The task is to bring the density of C (R-3m) to 2.380 g/cm³, within 0.010 g/cm³, by changing the biaxial strain in the (0001) plane. Each run is an LDA calculation in GPAW. The choice is limited to -2, -1, 0, +1 and +2 %. A run at a setting in between is not possible.

We begin with −1 % and obtain 2.437 g/cm³.

So far the result is too high. Because stretching a crystal usually lowers its density, the next setting is 0 %. It gives 2.384 g/cm³. The result lies within the tolerance of the target value. We stop.